**A crystal with a set elastic constant C13 among crystals that contain oxygen**

Candidates: 12 crystals that contain oxygen. Wanted: an elastic constant C13 of 64.17 GPa, tolerance 3.00 GPa. The elastic constant C13 is computed candidate by candidate with SevenNet-l3i5+D3(BJ) in SevenNet. The following table gives the volume per atom of each candidate. All values come from earlier calculations.

| candidate | structure | volume per atom (Å³) |
|---|---|---|
| ZrO2 | P4_2/nmc | 11.5 |
| LaBiTe2O | P4/nmm | 28.3 |
| LaY2ScO6 | R3 | 14.2 |
| MgTi2NiO6 | R3 | 10.2 |
| K4TaSbO6 | P3 | 17.1 |
| Rb3Ta3B2O12 | P-62m | 13.6 |
| YSc2AlO6 | R32 | 11.9 |
| La2ScAlO6 | R-3 | 12.1 |
| CeZrS2O2 | R3m | 19.2 |
| Ca2TiMnO6 | P4/mmm | 11.1 |
| Sc3SbO6 | R3 | 12.4 |
| RbNaTa2O6 | P4/mmm | 12.9 |

For crystals that contain oxygen, earlier results link volume per atom and elastic constant C13. A larger volume per atom mostly means a lower elastic constant C13. The next candidate is chosen on that basis.

MgTi2NiO6 is calculated first. It gives 106.13 GPa. Too high. So the next pick has a larger volume per atom. K4TaSbO6, with 17.1 Å³, gives 5.99 GPa. The two latest results on a straight line point to a volume per atom near 13.1 Å³. Of the remaining crystals, RbNaTa2O6 is closest, with 12.9 Å³. It gives 73.29 GPa. By a straight line through the last two points, the target lies at a volume per atom of about 13.5 Å³. The next pick is Rb3Ta3B2O12 (13.6 Å³), which gives 63.86 GPa. This is the crystal that was looked for. The search ends here.